Adjusting biaxial strain in the (0001) plane to reach a chosen minimum direct gap in Sc2AlInO6 (R3)

Aim of this series: the biaxial strain in the (0001) plane giving Sc2AlInO6 (R3) a minimum direct gap of 3.574 eV within 0.030 eV, found from runs with SCAN in VASP. The calculations started from structures already relaxed with PBE. Only the settings -2, -1, 0, +1 and +2 % were available for runs.

First run at 0 %: 4.000 eV. Since the value was too high and one run gave no direction, the next run was placed at +2 %. Result: 3.580 eV. This result was close enough to the target of 3.574 eV, within the tolerance, and the search was finished.